# Determination of the biaxial strain in the (001) plane at which ZrHfO4 (P-4m2) attains a specified band gap

The question considered is which biaxial strain in the (001) plane brings the band gap of ZrHfO4 (P-4m2) to 6.137 eV, with a tolerance of 0.009 eV. It is answered by G0W0@LDA calculations in ABINIT. The crystal structures were relaxed beforehand with PBE. Calculations are available only at the following settings: -1.5, -1, -0.5 and 0 %.

The search begins at 0 %, where the result is 6.075 eV. A value that is too low at the outermost setting leaves only one direction open. This was the outcome of the first run, and the search continued with -0.5 %, which gave 6.120 eV. The change was in the correct direction but too small, so the search continues to -1 %, which gives 6.165 eV. No setting meets the tolerance. The target of 6.137 eV lies between the results for the neighbouring settings -1 % and -0.5 %, but neither is close enough. The closer of the two is -0.5 %, with 6.120 eV. A straight line between the two results reaches the target at about -0.69 %.